This search varies the pressure for NaCuB2Te4 (I422). The target lattice parameter c is 6.039 Å, within 0.009 Å. Each run is a calculation with PET-MAD-S 1.6 in UPET 0.3.1. Calculations can be done at 0, 2, 4 and 8 GPa and at no other setting.

The first run, at 0 GPa, gives 6.093 Å. The value so far is too high. Since pressure usually shortens the lattice parameters, the next setting is 4 GPa. It gives 5.991 Å. Drawing a straight line through the last two results points to about 2.1 GPa. The next run is at 2 GPa, the nearest possible. It gives 6.038 Å. This matches 6.039 Å within the tolerance. The search stops after three runs.